Which of 11 crystals of space group R-3c has a volume per atom of 10.74 Å³, within 0.60 Å³? We calculate the volume per atom for one candidate at a time. Each run uses SevenNet-0 in SevenNet.

The following table gives the known mean atomic mass of every candidate.

| candidate | mean atomic mass (u) |
|---|---|
| Cs6I4O | 120.1 |
| CdTiO3 | 41.7 |
| GaInO3 | 46.5 |
| Rb3AuO2 | 80.9 |
| Rb3CuO2 | 58.7 |
| Rb3AgO2 | 66.0 |
| Lu2O3 | 79.6 |
| SrNbO3 | 45.7 |
| KBiO3 | 59.2 |
| MnCO3 | 23.0 |
| FeBO3 | 22.9 |

Among crystals of space group R-3c, a higher mean atomic mass mostly goes with a larger volume per atom. This is known from earlier results. It guides the choice of candidates.

We start with SrNbO3. The result is 13.58 Å³.

Too high. We move to a lower mean atomic mass and choose CdTiO3 (41.7 u). The result is 11.46 Å³.

The result is above the target. The next candidate should have a lower mean atomic mass. We take MnCO3, whose mean atomic mass is 23.0 u. It gives 10.75 Å³.

This is the crystal we were looking for. The search stops here.